Screening crystals of three elements by effective hole mass

In this exercise, the effective hole mass of 15 crystals of three elements is calculated one at a time with LAK in VASP until one comes within 0.05 mₑ of 0.33 mₑ. Before these calculations, the structures had been relaxed with another method, PBE.

Before starting, look at the minimum direct gap of the candidates, which earlier calculations provide:

```json
[
  {"candidate": "ScAlO3 (R3c)", "minimum direct gap (eV)": 5.500},
  {"candidate": "SiGe3S8 (C2)", "minimum direct gap (eV)": 2.625},
  {"candidate": "Si3Pb2C5 (P3m1)", "minimum direct gap (eV)": 0.553},
  {"candidate": "KAuBr2 (P-3m1)", "minimum direct gap (eV)": 1.573},
  {"candidate": "ZrSiC2 (P6_3mc)", "minimum direct gap (eV)": 1.153},
  {"candidate": "GeSnO4 (Pmn2_1)", "minimum direct gap (eV)": 1.603},
  {"candidate": "Si3Sn2C5 (P3m1)", "minimum direct gap (eV)": 2.538},
  {"candidate": "LuAlN2 (I4_1/amd)", "minimum direct gap (eV)": 2.095},
  {"candidate": "Zr3Hf2O10 (R-3m)", "minimum direct gap (eV)": 4.272},
  {"candidate": "TiSi3O8 (C2/m)", "minimum direct gap (eV)": 2.404},
  {"candidate": "AlInO3 (R3c)", "minimum direct gap (eV)": 3.154},
  {"candidate": "Si5PbC6 (P3m1)", "minimum direct gap (eV)": 1.336},
  {"candidate": "HfTiO4 (Pnc2)", "minimum direct gap (eV)": 3.698},
  {"candidate": "YScN2 (I4_1/amd)", "minimum direct gap (eV)": 0.678},
  {"candidate": "Al2Ga3As5 (I-4m2)", "minimum direct gap (eV)": 1.644}
]
```

For crystals of three elements, the minimum direct gap and the effective hole mass mostly rise together in earlier results, with a larger minimum direct gap going with a larger effective hole mass. The choice below follows this.

1. The first candidate is HfTiO4, with an effective hole mass of 1.63 mₑ.
2. Since the result is too high, we pick a crystal with a smaller minimum direct gap, namely ZrSiC2 (1.153 eV), and get 0.33 mₑ.

That is within the tolerance, so this crystal is the answer, found after two runs.